At which share of O replaced by P does the distance to the site's neighbours of BeO (wurtzite) come to 1.9684 Å, within 0.0060 Å? We run r2SCAN-L calculations in VASP to find out. At present the workflow accepts just the settings 0, 2.78, 4.17 and 6.25 %.

The first result is 1.9832 Å, at 4.17 %.

This is too high, and one run does not show which way to go, so we make a second run at 2.78 %. It gives 1.9682 Å. This is within the tolerance, so the search ends.